At which strain along [0001] under uniaxial stress does the density of Co3NiCu (R3m) reach 9.48 g/cm³, to within 0.01 g/cm³? Calculations with PBEsol in Quantum ESPRESSO can answer that. The calculations can only be run at a fixed set of settings: -1.6, -0.8, 0, +0.8 and +1.6 %.

At +0.8 %, the starting point, the result is 9.36 g/cm³.

It is well established that stretching a crystal usually lowers its density. Given that the current value is too low, -0.8 % is the natural next choice, and it yields 9.44 g/cm³.

Drawing a straight line through the last two results points to roughly -1.60 %. The closest setting on offer, -1.6 %, yields 9.49 g/cm³.

That meets the target within the tolerance, so no further runs are needed.